**Band gap of GaBN2 (R3m) as a function of pressure**

The task: find the pressure at which the band gap of GaBN2 (R3m) comes to 2.78 eV, within 0.01 eV. The runs use LDA in CP2K. We may pick from 0, 5, 10 and 20 GPa. No other setting can be run.

First try: 0 GPa. This gives 2.84 eV. Because the first run sat at the end of the range and came out too high, only one side can be searched. 10 GPa is tried next. It yields 2.79 eV. This is within the tolerance. The search ends.